### Screening the exciton binding energy of crystals that contain lead

The search covers 8 crystals that contain lead, looking for an exciton binding energy of 0.40 eV with a tolerance of 0.03 eV. Each candidate is calculated separately with HSE06+BSE in VASP 6.6.1. Structural relaxation preceded these calculations and used r2SCAN. Earlier calculations provide the refractive index at 589 nm with excitons of all candidates, as summarized below.

```
candidate	structure	refractive index at 589 nm, with excitons
MgTi2PbO6	Pmm2	2.29
Ca3PbF8	Pm-3m	1.68
PbF2	fluorite	2.02
CaPbF4	P4/mmm	1.82
Ti2SnPbO6	I4mm	2.60
CaTi2PbO6	Pmm2	2.32
MoPbO4	I4_1/a	2.55
CaPb3F8	Pm-3m	1.95
```

Within crystals that contain lead, those with a higher refractive index at 589 nm with excitons have mostly shown a smaller exciton binding energy in earlier results, and the selection follows this rule. The search opens with MoPbO4, at 0.52 eV. With the result above the target, the search moves to a higher refractive index at 589 nm with excitons and takes Ti2SnPbO6 (2.60), which gives 0.42 eV. This crystal meets the target of 0.40 eV, so the search ends after two runs.